Which of 12 crystals that contain rhenium has a density of 13.0 g/cm³, within 0.5 g/cm³? I calculate the density candidate by candidate with PBEsol in the unnamed code. I use the known mean atomic mass of each candidate, given in this table:

```
candidate   structure  mean atomic mass (u)
Re3Sn           Pm-3n                   169
ReWS6            P4/m                    70
ReMoTe2S2        Imm2                   100
ZrRe2        P6_3/mmc                   155
Nb2VRe           P2/m                   106
Ca2LiReO6       Fm-3m                    37
GaRe3           Pm-3n                   157
Ga2Re        P6_3/mmc                   109
Sr2ReGeO6       P-3m1                    53
RePbF6           R-3m                    63
La2ReO5          P4/n                    68
MgHfFe2Re2         Pm                   114
```

Guide for the search: among crystals that contain rhenium, earlier results show that a higher mean atomic mass mostly comes with a higher density.

I start with ReWS6. Its density comes out as 5.8 g/cm³.

Too low. The next candidate has a higher mean atomic mass: ZrRe2 (155 u). The result is 15.0 g/cm³.

With the result above the target, I go to a lower mean atomic mass and calculate MgHfFe2Re2 (114 u). It gives 12.9 g/cm³.

This crystal is the one I was looking for, so the search ends here.